Choosing the pressure that gives Cs2SnPbBr3Cl3 (Pm) a wanted volume per atom

We look for the pressure at which Cs2SnPbBr3Cl3 (Pm) has a volume per atom of 34.6 Å³. A deviation of up to 0.3 Å³ is accepted. The calculations use PBE+D3(BJ) in VASP 6.6.1. The available settings are limited to 0, 1.5, 3 and 4.5 GPa.

We begin with a run at 0 GPa. This gives 36.6 Å³.

At this point the value is too high. The relevant fact is that pressure lowers the volume per atom. This points to 1.5 GPa as the next setting. The run gives 34.4 Å³. This is within the tolerance of the target. The search stops here.